To identify which of 8 crystals that contain tin has a minimum direct gap of 2.0 eV within 0.1 eV, we compute the minimum direct gap of individual candidates sequentially with rVV10 in the unnamed plane-wave code. The mean atomic mass of each candidate, already known, is listed below.

| candidate | structure | mean atomic mass (u) |
|---|---|---|
| ZnSnO2 | P4mm | 54.0 |
| GeSnO2 | Pmn2_1 | 55.8 |
| SnS2 | P4_2/nmc | 60.9 |
| Sn3SeS5 | R3 | 66.2 |
| FeSn2C6N6 | P-3 | 30.0 |
| SnPbO2 | I-4m2 | 89.5 |
| BaSnO2 | Cmc2_1 | 72.0 |
| Ca2GeSnF8 | P4mm | 35.3 |

Earlier results for crystals that contain tin show that those with a higher mean atomic mass mostly have a smaller minimum direct gap. This tendency guides the choice of candidates.

For the first candidate, FeSn2C6N6, the calculation yields 3.3 eV.

The result being too high, the search proceeds to GeSnO2, whose mean atomic mass of 55.8 u is higher. It returns 2.0 eV.

This identifies the crystal sought, and no further candidates need to be examined.